One by one, 9 crystals of the CsCl type are calculated with rSCAN in VASP, with the goal of finding a Fermi velocity of 5.255 ×10⁵ m/s within 0.200 ×10⁵ m/s. The crystal structures entering these calculations had been relaxed with PBEsol in a prior step.

We start from the mean atomic mass of the candidates, which is known and listed here.

| candidate | mean atomic mass (u) |
|---|---|
| NiCu | 61.1 |
| SnPb | 163.0 |
| NbW | 138.4 |
| FeCo | 57.4 |
| MnNi | 56.8 |
| TiCo | 53.4 |
| GdGa | 113.5 |
| CoSi | 43.5 |
| GdZn | 111.3 |

Earlier results give a useful pointer here: among crystals of the CsCl type, those with a higher mean atomic mass tend, in most cases, to have a higher Fermi velocity as well.

A first calculation on NiCu yields 1.951 ×10⁵ m/s.

Since the value is too low, we move to a crystal with a higher mean atomic mass, namely GdZn at 111.3 u. Its result is 4.485 ×10⁵ m/s.

A straight line through the last two results puts the target at a mean atomic mass of about 126.6 u. Among the remaining candidates, NbW comes nearest, at 138.4 u, and it gives 8.366 ×10⁵ m/s.

From a linear estimate based on the last two results, the target should lie at a mean atomic mass near 116.7 u. The nearest remaining candidate, GdGa at 113.5 u, gives 5.339 ×10⁵ m/s.

That crystal meets the target within the tolerance, so the search concludes here, having taken four runs.